**Determination of the share of Cd replaced by Ga at which CdCN2 (R-3m) attains a specified maximum gap near the Fermi level**

A value of the share of Cd replaced by Ga is sought for which CdCN2 (R-3m) has a maximum gap near the Fermi level of 3.2 eV, within 0.1 eV. The maximum gap near the Fermi level is calculated with HSE06 using VASP 6.6.1. The crystal structures were relaxed beforehand with r2SCAN. The available settings are restricted to 0, 6.25, 12.5 and 25 %.

The first run, at 0 %, gives 3.6 eV.

The first run was made at an extreme of the available settings, and the value obtained was too high. Only the settings on one side therefore remain, and 6.25 % is taken next. It gives 3.2 eV. The result agrees with the target, 3.2 eV, to within the tolerance. The search is therefore stopped.